# The pressure at which CdHgPBr (Pmm2) reaches a target density

The question is which pressure gives CdHgPBr (Pmm2) a density of 7.286 g/cm³, within 0.060 g/cm³. It is answered by calculations with PBEsol, carried out in VASP 6.6.1. Calculations are available only at the following settings: 0, 2, 4, 6 and 8 GPa.

The search begins at 6 GPa, which gives 6.896 g/cm³. It is known that pressure raises the density. With the current value too low, the next run therefore uses 8 GPa and returns 7.299 g/cm³. That is close enough to 7.286 g/cm³, and no further runs are made. In total two runs were needed. Interpolated between the runs, the setting for exactly 7.286 g/cm³ is about 7.94 GPa.